The question here is which share of Si replaced by Ge gives SiO2 (Fd-3m) a lattice parameter a of 7.661 Å, within 0.030 Å, and we settled it with rigid-ion Morse calculations in LAMMPS. Calculations are available only at 0, 25, 50, 75 and 100 %, so the answer is limited to these settings.

The search began at 0 %, where the value is 7.418 Å. With the first run at an extreme setting giving too low a value, there was only one way to go, and 50 % was run next, giving 7.678 Å. This is within the tolerance, which ends the search after two runs. Interpolated between the calculated points, the value would be exactly 7.661 Å at around 46.7 %.